**Crystals of space group P-3m1: looking for a chosen minimum direct gap**

I look for a minimum direct gap of 1.97 eV, within 0.10 eV, among 12 crystals of space group P-3m1. The calculations are done with r2SCAN in VASP, one crystal at a time. The geometries used here come from an earlier relaxation with PBE, which is a different method.

The table below lists the mean atomic mass of each candidate, which is already known.

```
candidate,mean atomic mass (u)
HfSiO4,45.1
MoTe2O9,41.3
Li3Bi2PS6,55.2
LaYGa2O6,46.3
RbLi2H3,17.1
Ag3I2Br,109.6
BaSr2Sn3O9,54.2
BaCd2As2,102.4
Lu2GaInO6,63.0
Li2CeAs2,60.8
Sc2O3,27.6
K3NaCr2O8,26.6
```

Within crystals of space group P-3m1, earlier results point to a trend: the mean atomic mass and the minimum direct gap mostly move in opposite directions. I choose the next candidate with this in mind.

1. For LaYGa2O6, the first candidate, I find 3.24 eV.
2. That is too high, so I turn to a crystal with a higher mean atomic mass: Lu2GaInO6, at 63.0 u. It gives 1.96 eV.

That meets the target 1.97 eV within the tolerance, so the search ends with this crystal.